At which biaxial strain in the (001) plane does the electronic permittivity of ZrTiO4 (I-4m2) reach 5.652, within 0.005? PBE calculations in Quantum ESPRESSO answer this. Runs are possible at 0, +1.5, +3 and +4.5 %, and at no other setting.

We start at +1.5 % and obtain 5.596. This falls short of the target, and one point cannot tell the direction. A second run at +4.5 % gives 5.650. With this run the target 5.652 is met within the tolerance. The search is complete after two runs.